**Search over strain along [111] under uniaxial stress for a chosen density of Mg2CdAg (Heusler)**

For Mg2CdAg (Heusler) we search for the strain along [111] under uniaxial stress that gives a density of 5.87 g/cm³ within 0.01 g/cm³. Each run is a PBEsol calculation in VASP. Runs are possible only at -2, -1, 0, +1 and +2 %.

The first run, at 0 %, gives 5.91 g/cm³. The value so far is too high. Since stretching a crystal usually lowers its density, the next setting to try is +1 %, which gives 5.87 g/cm³. This is close enough to the target of 5.87 g/cm³, and the search stops after two runs.